Crystals that contain aluminium: finding a crystal by its band gap

Task: pick out, from 10 crystals that contain aluminium, one with a band gap of 2.013 eV (within 0.080 eV). The band gap comes from PBE runs in VASP 6.6.1, one crystal per run.

The table below gives the known mean atomic mass of each candidate.

\begin{tabular}{lrr}
\hline
candidate & structure & mean atomic mass (u) \\
\hline
ScAl3In2N6 & P3m1 & 36.63 \\
Al2Ga3SbAs3P & Cm & 64.06 \\
AlInO3 & R-3c & 37.96 \\
LaY2Al3O9 & P-3m1 & 36.11 \\
Y2Zr3Al3 & Amm2 & 66.55 \\
ScAl2Ga3As6 & P31m & 63.14 \\
TiAlAs & Fdd2 & 49.92 \\
Al2Ni3Cu3 & R-3m & 52.59 \\
Al4AsPTe3 & P-6m2 & 66.29 \\
Al2CuIrRu2 & P4/mmm & 85.31 \\
\hline
\end{tabular}

Earlier results for crystals that contain aluminium show a pattern. Those with a higher mean atomic mass mostly have a smaller band gap. This guides our choice.

Our first choice is Y2Zr3Al3. The calculation gives 0.000 eV.

This is below the target. Next comes LaY2Al3O9, whose mean atomic mass is lower: 36.11 u. It gives 3.026 eV.

Drawing a straight line through the last two results suggests a mean atomic mass of about 46.30 u. Next is TiAlAs, which comes nearest with 49.92 u. It returns 0.000 eV.

The last two results, joined by a straight line, point to a mean atomic mass of roughly 40.73 u. Next: AlInO3 (37.96 u), result 1.970 eV.

This crystal meets the target of 2.013 eV. The search is complete.